Which of 13 crystals of space group Pm-3m has a shear modulus of 8 GPa, within 2 GPa? To answer this, the shear modulus is computed for each candidate in turn, with PET-OMAD-S in UPET. The table below lists the volume per atom of each candidate as obtained in earlier calculations.

| candidate | volume per atom (Å³) |
|---|---|
| Si4Ge3Sn | 18.52 |
| CaPb3Te4 | 33.01 |
| CaPb3Se4 | 27.80 |
| Lu3InN | 19.90 |
| Sr3SbN | 27.01 |
| Mg4Te3S | 23.81 |
| YPb3S4 | 24.39 |
| K4H3F | 20.87 |
| Rb4ICl3 | 39.21 |
| CaPb3S4 | 25.02 |
| Na4H3I | 22.37 |
| ZrHf3N4 | 11.47 |
| MgNi3C | 10.73 |

Earlier results for crystals of space group Pm-3m show that a larger volume per atom mostly goes with a lower shear modulus. This tendency guided the choice of candidates. For the first candidate, K4H3F, the shear modulus comes out as 12 GPa. To lower the result, a candidate with a larger volume per atom is selected: Na4H3I (22.37 Å³), giving 12 GPa. The result lies above the target, so Mg4Te3S, whose volume per atom is larger at 23.81 Å³, is calculated next. It yields 35 GPa. The calculation for Mg4Te3S moved the result away from the target, in contradiction to the rule of thumb. The volume per atom alone does not decide the outcome, and further candidates are calculated. Since the result is too high, CaPb3Se4 is chosen next for its larger volume per atom of 27.80 Å³. Its calculated value is 24 GPa. A linear estimate from the last two results places the target near a volume per atom of 33.60 Å³. The closest remaining candidate is CaPb3Te4 (33.01 Å³), which gives 21 GPa. This result is too high, so a crystal with a larger volume per atom is taken next: Rb4ICl3, with 39.21 Å³. It gives 7 GPa. Its value lies within the tolerance, and it is thus the crystal sought.